Finding the share of Ni replaced by Pt that gives Ni2SiGe (P2_1/m) a target lattice parameter b

Calculations with optB88-vdW in SIESTA 5.4.2 are used to find out at which share of Ni replaced by Pt the lattice parameter b of Ni2SiGe (P2_1/m) equals 3.4949 Å, to within 0.0100 Å. No run can be made at settings other than 0, 25, 50, 75 and 100 %.

A first run is made at 75 %. It gives 3.6136 Å. That is higher than needed. To find out which way to go, a second run is made at 50 %, with the result 3.5840 Å.

The direction was right, and the next run goes further along it, to 25 %. The result there is 3.4901 Å. This value matches 3.4949 Å within the tolerance, which ends the search. Interpolating the results gives about 26.3 % as the setting where exactly 3.4949 Å would be reached.